The search concerns BaSnS2 (P2_1/c) and asks which strain along [010] under uniaxial stress brings its effective electron mass to 0.61 mₑ, within 0.01 mₑ. The answer is obtained from r2SCAN calculations in the unnamed code. Calculations are available only at -1, 0, +1 and +2 %.

The first run, at +2 %, gives 0.58 mₑ. A value that is too low at the very edge of the range leaves only one direction open. Accordingly, 0 % is tried next, with a result of 0.66 mₑ. A straight line through the last two runs reaches the target at about +1.2 %. The nearest available setting lies at +1 %, where the result is 0.61 mₑ. This is within the tolerance of the target, and the search ends here.